Searching crystals of space group I-4 for a crystal with a target elastic constant C33

Goal: an elastic constant C33 of 59.28 GPa (tolerance 3.00 GPa) among 11 crystals of space group I-4. Method: PBEsol in the unnamed plane-wave code, one candidate per run. From earlier calculations I already have the volume per atom for every candidate, as shown in the following table.

| candidate | volume per atom (Å³) |
|---|---|
| Cd4HgS5 | 24.8 |
| ZnAg2SiSe4 | 23.5 |
| Zn2SiGeP4 | 19.2 |
| GaCuHg2Se4 | 24.9 |
| MgGaInTe4 | 32.7 |
| GaCuHg2Te4 | 30.3 |
| GaCuHg2S4 | 21.5 |
| BeCd4Se5 | 25.3 |
| LiAgB2Te4 | 23.1 |
| AlGaS5 | 20.1 |
| Al5Sb4As | 27.8 |

For crystals of space group I-4, earlier results show that a larger volume per atom mostly goes with a lower elastic constant C33, and I choose the next candidate on that basis.

I began with Zn2SiGeP4, whose elastic constant C33 I calculated as 135.34 GPa.

Since the value exceeds the target, I took GaCuHg2Te4, whose volume per atom is larger at 30.3 Å³. The result was 62.47 GPa.

To bring the value down, I picked MgGaInTe4, with a larger volume per atom (32.7 Å³), and got 41.04 GPa.

None of the candidates met the target of 59.28 GPa. From the search rule and the results of three runs, I expect the wanted crystal to have a volume per atom between 30.3 Å³ and 32.7 Å³. No untried candidate lies in that interval. My closest result is 62.47 GPa, for GaCuHg2Te4.